## Picking a crystal by ionisation energy among sheets that contain cadmium

The question is which of 13 sheets that contain cadmium has an ionisation energy of 5.98 eV, within 0.10 eV. I calculated the ionisation energy with HSE06@PBE in GPAW, one candidate at a time. For the geometries, I used structures that had already been relaxed with r2SCAN+D3(BJ), a different method. Here is the band gap for each candidate, taken from earlier calculations:

```
candidate                     form  band gap (eV)
MgCdH4O4              single layer          4.175
CdH2O2                    4 layers          3.454
ZnCdH4O4                  2 layers          3.830
CdI2                      3 layers          3.143
MgCd2Cl6                  3 layers          5.249
CdBr2      turned 180°, Br over Br          4.240
CdMoTeO6              single layer          4.682
CdGeBr6               single layer          2.610
CdPbTe2               single layer          1.641
Cd3Br4Cl2             single layer          4.604
CdCl2                     5 layers          4.924
Cd2I3Cl               single layer          3.131
Zn3CdCl8              single layer          5.743
```

For sheets that contain cadmium, earlier results suggest that those with a larger band gap mostly have a higher ionisation energy too. That helps narrow down which candidate to try. CdBr2 comes first, at 7.97 eV. That's above the target. Next is CdGeBr6, whose band gap is smaller at 2.610 eV, and it gives 7.75 eV. Since the result is above the target, I picked a crystal with a smaller band gap, CdPbTe2 with 1.641 eV, and got 5.96 eV. This crystal fits 5.98 eV, which means the search is over after three runs.